The question is at which biaxial strain in the (0001) plane the density of HfAl2 (P6_3/mmc) equals 7.38 g/cm³, to within 0.02 g/cm³. It is answered by PBE calculations carried out in CP2K. Runs are available only at the following settings: -1.6, -0.8, 0, +0.8 and +1.6 %.

Run 1, at -1.6 %: 7.64 g/cm³. The current result is too high. It is known that stretching a crystal usually lowers its density. Accordingly, -0.8 % is chosen next. Result: 7.55 g/cm³.

From a linear estimate the target lies at about +0.71 %. At +0.8 %, the nearest available setting, the value is 7.37 g/cm³. The search is terminated: the tolerance is satisfied after three runs.